### TiSnS4 (P-3m1): matching a target volume per atom by varying the biaxial strain in the (0001) plane

The task was to set the biaxial strain in the (0001) plane so that TiSnS4 (P-3m1) had a volume per atom of 21.03 Å³, within 0.07 Å³. Calculations with PBE+D3(BJ) in VASP answered it. The available settings were -2.4, -1.2, 0, +1.2 and +2.4 %. No others could be used.

We started at +1.2 %. The result was 20.76 Å³.

So far the result was too low. It is known that stretching a crystal usually gives it more volume. That pointed to +2.4 % as the next setting. The run gave 21.07 Å³.

This was within the tolerance. The search stopped.

An interpolation between the runs placed exactly 21.03 Å³ at about +2.25 %.